## Finding a crystal with a given effective hole mass among crystals of two elements

In this example we search 15 crystals of two elements for an effective hole mass of 1.4 mₑ, allowing 0.1 mₑ, and we calculate the effective hole mass of one candidate at a time with r2SCAN+rVV10 in VASP.

The following table summarises the band gap for all candidates, as obtained in earlier calculations.

| candidate | structure | band gap (eV) |
|---|---|---|
| MoS2 | P6_3/mmc | 1.01 |
| ZrO2 | Pca2_1 | 4.38 |
| ZrO2 | fluorite | 3.87 |
| InF | rock salt | 0.96 |
| WSe2 | P6_3/mmc | 1.12 |
| ZrS2 | P6_3mc | 1.28 |
| CsF | rock salt | 6.07 |
| As3N5 | Imm2 | 1.62 |
| Si3Ge | P-4m2 | 0.51 |
| HfO2 | fluorite | 4.34 |
| TiO2 | fluorite | 1.48 |
| MgO | P4/mmm | 2.23 |
| CeO2 | fluorite | 2.18 |
| HfS3 | P2_1/m | 1.43 |
| B2Te3 | R-3c | 0.54 |

Our choice is guided by earlier results for crystals of two elements, in which a larger band gap mostly went along with a larger effective hole mass. For the first candidate, B2Te3, the effective hole mass comes to 0.3 mₑ. As the last result is too low, we pick MgO, whose band gap of 2.23 eV is larger, and find 2.5 mₑ. A straight line through the last two results puts the target at a band gap of about 1.39 eV. Of the crystals left, HfS3 comes nearest, with 1.43 eV, and it gives 0.7 mₑ. By a linear estimate from the last two results, the target should lie at a band gap of about 1.74 eV. The candidate left that comes nearest is As3N5, with 1.62 eV, and its result is 1.4 mₑ. That falls within the tolerance, so the search ends here with this crystal after four runs.